Which of 11 crystals that contain aluminium has a band gap of 7.6 eV, within 0.1 eV? The band gap is calculated for one candidate at a time with PBE in FLEUR. The candidates and their mean atomic mass, which is already known, are given below.

```
candidate         structure  mean atomic mass (u)
AlGa5N6                P31m                  38.3
Al3Ru2W3               Pmm2                 104.3
Al2RhRu              P4/mmm                  64.5
InAlSb2                P3m1                  96.3
GaAl3As4              P-4m2                  56.3
Al2CuRu              P4/mmm                  54.6
Ba2TaAlO6            P4/mmm                  57.9
TaAlGe2O6            P4/mmm                  44.9
AlF3                   R-3c                  21.0
AlRuO3     cubic perovskite                  35.2
Ba2NbAlO6            P4/mmm                  49.1
```

Previous calculations on crystals that contain aluminium show that a smaller band gap is mostly found together with a higher mean atomic mass. The next candidate is chosen with this in mind.

The first result, for Al2RhRu, is 0.0 eV. Being too low, the last result points to a lower mean atomic mass. AlRuO3, with 35.2 u, is calculated next and gives 0.0 eV. The last value being too low, AlF3 follows, with a lower mean atomic mass of 21.0 u. It returns 7.6 eV. This is the crystal that was sought, and the search ends here.